Calculations with SevenNet-0 in SevenNet 0.13.0 are used to find, among 12 crystals that contain manganese, one whose Young's modulus equals 292.8 GPa within 6.0 GPa. One candidate is calculated at a time. Each candidate's volume per atom has already been calculated. The values are given in the table below.

```
candidate    structure  volume per atom (Å³)
MnFeNi5Pt         Pmmm                 11.85
Mn5In6Co          Immm                 19.46
TaMnMoP3            R3                 13.82
Nb2Mn3Mo          R-3m                 14.46
MnIr            P4/mmm                 12.98
MnW3             Fm-3m                 15.38
Mn5Ni4Pt        P4/mmm                 13.04
Mn3Ni2PtSb3       P3m1                 18.33
MnFe2Ni           P3m1                 10.71
MnCoNi5Pt         Pmmm                 11.66
ZrHf3Mn8          P3m1                 14.21
Sr2ZrMnO6       P4/mmm                 13.41
```

For crystals that contain manganese, earlier results indicate that volume per atom and Young's modulus mostly move in opposite directions. Candidates with a larger volume per atom are therefore expected to have a lower Young's modulus.

TaMnMoP3 is taken first. Its Young's modulus comes out as 147.9 GPa. Too low, so the search moves to a smaller volume per atom. MnFe2Ni, with 10.71 Å³, gives 296.6 GPa. This crystal is the one that was sought, and the search ends here.